Finding the biaxial strain in the (111) plane that brings MgO (rock salt) to a chosen band gap

This search asks which biaxial strain in the (111) plane gives MgO (rock salt) a band gap of 4.75 eV, to within 0.02 eV. Each step is a PBEsol calculation in FLEUR. Each candidate setting must come from this list: -3.6, -2.4, -1.2 and 0 %.

At 0 %, the calculation returns 4.60 eV. The search starts at an extreme setting, and the value there is too low. That leaves only one direction to go. Setting −2.4 % comes next and yields 4.89 eV.

Drawing a straight line through the two latest points puts the target near −1.2 %. At −1.2 %, the nearest setting we can use, the value is 4.75 eV. The value falls inside the tolerance around the target, which ends the search after three runs.